We seek, among 14 crystals that contain gallium, a crystal with an effective hole mass of 0.72 mₑ. A deviation of 0.10 mₑ is accepted. Each candidate is calculated separately with PBEsol, using SIESTA 5.4.2. Before these calculations, all structures were relaxed with PBE.

The band gap of each candidate is known from earlier calculations. The values are listed below.

\begin{tabular}{lrr}
\hline
candidate & structure & band gap (eV) \\
\hline
AlGa2InP4 & Cm & 1.18 \\
ScZnGaO4 & Imma & 2.52 \\
VGaC2 & P3m1 & 0.42 \\
Ga5InN6 & R3 & 1.22 \\
Al3GaO6 & R3 & 4.42 \\
YAlGa2N4 & Pm & 1.56 \\
CaYGaO4 & I4mm & 3.71 \\
Al3Ga4InN8 & Cm & 1.77 \\
YAlGaN3 & Imm2 & 1.32 \\
Al3GaO6 & Cm & 3.39 \\
AlGaSnO5 & P2/m & 1.82 \\
Al2GaIn3N6 & C2/m & 0.99 \\
LaYGa2O6 & P4/mmm & 2.94 \\
AlGaSbP & I2\_12\_12\_1 & 0.40 \\
\hline
\end{tabular}

Earlier results suggest a rule that holds for crystals that contain gallium. Where the band gap is larger, the effective hole mass is mostly larger as well. We follow this rule in choosing candidates.

The starting candidate is AlGaSnO5. The value obtained is 3.94 mₑ. Too high. We move to a smaller band gap and select AlGaSbP, with 0.40 eV. There the value is 0.14 mₑ. On a linear estimate, the target corresponds to a band gap of about 0.62 eV. The nearest remaining candidate is VGaC2, with a band gap of 0.42 eV. It yields 0.77 mₑ. This crystal meets the requirement, and the search ends.